# Searching crystals that contain boron for a target formation energy

Which of 15 crystals that contain boron has a formation energy of -0.716 eV/atom, within 0.080 eV/atom? We calculate the formation energy with rev-vdW-DF2 in Quantum ESPRESSO, one candidate after another.

Earlier calculations give the volume per atom of each candidate, as the following table lists.

| candidate | volume per atom (Å³) |
|---|---|
| AlB3PN3 (P-6m2) | 13.167 |
| B6AsN5 (P-6m2) | 10.701 |
| In2B2PN3 (Pmm2) | 15.363 |
| GaB3P2N2 (P-6m2) | 13.808 |
| GaBAsN (Amm2) | 16.720 |
| ScBN2 (P3m1) | 9.257 |
| GaBN2 (P-62m) | 11.548 |
| ScB3N4 (C2/m) | 8.726 |
| BN (wurtzite) | 5.949 |
| AlB5N6 (Amm2) | 9.893 |
| GaBSbN (P3m1) | 16.496 |
| BN (Fmm2) | 9.014 |
| NbBSe (R-3m) | 15.046 |
| ScBN2 (R3m) | 9.963 |
| B2AsN (Pmm2) | 13.706 |

For crystals that contain boron, earlier results link a larger volume per atom to a mostly higher formation energy, and the search relies on this link. Our first calculation, for GaBSbN, gives a formation energy of 0.012 eV/atom. The value exceeds the target, so we move to B2AsN, whose volume per atom of 13.706 Å³ is smaller. It gives 0.070 eV/atom. The result for B2AsN goes against the rule of thumb and away from the target, showing that the volume per atom does not settle the question alone. To bring the result down, we take a crystal with a smaller volume per atom, namely B6AsN5 at 10.701 Å³. Its result is -0.159 eV/atom. To bring the result down, we take a crystal with a smaller volume per atom, namely ScB3N4 at 8.726 Å³. Its result is -1.122 eV/atom. A straight line through the last two results crosses the target at a volume per atom near 9.559 Å³. We therefore calculate ScBN2 (P3m1), whose volume per atom of 9.257 Å³ is closest, and get -0.678 eV/atom. With this value within the tolerance, the search has found its crystal after five runs.